Finding the biaxial strain in the (0001) plane at which Ba3Sr3Mn2N6 (P-6) has a desired mean nearest-neighbour distance

The aim was to find the biaxial strain in the (0001) plane at which Ba3Sr3Mn2N6 (P-6) attained a mean nearest-neighbour distance of 2.135 Å within 0.001 Å. Calculations were performed with PBEsol in VASP. Only the settings 0, +1.5, +3 and +4.5 % were available for the calculations.

A first calculation was performed at +3 % and yielded 2.124 Å. As the value lay below the target and its dependence on the setting was not yet known, a second point at 0 % was calculated. It gave 2.135 Å. With this value within the tolerance, the search ended.